At what pressure does TaRuPb2O6 (P4/mmm) have a Sommerfeld coefficient of 2.351 mJ/(K²·mol of atoms), within 0.020 mJ/(K²·mol of atoms)? Calculations with PBEsol+DMFT in w2dynamics answer this. The geometries used here come from an earlier relaxation with r2SCAN. DMFT describes the paramagnet at 600 K. Calculations are available only at the following settings: 0, 5, 10 and 15 GPa.

The search begins at 0 GPa, with a result of 2.529 mJ/(K²·mol of atoms).

Too high a value at the very first setting, which lies at one end of the range, leaves settings on one side only. Of these, 5 GPa is tried next and gives 2.339 mJ/(K²·mol of atoms).

With that, the result lies within the tolerance, and the search stops after two runs.